The aim is to find the biaxial strain in the (001) plane for which W3MoO12 (I4mm) has a strain normal to the plane of -1.62 %, to within 0.20 %. Calculations with PBEsol, carried out in VASP, serve this purpose. The set of permitted settings comprises -2.4, -1.2, +1.2 and +2.4 % and nothing beyond these.

At -1.2 %, the first run produces a value of 1.18 %. It is known that a crystal that is stretched in a plane usually gets thinner across it. As the value at this stage is too high, the search proceeds to +1.2 %, which gives -0.95 %. Drawing a straight line through the two most recent runs gives an estimate of about +2.0 %. Of the available settings, +2.4 % lies nearest, and the run there gives -1.73 %. This agrees with the target within the tolerance, so no further calculation is required.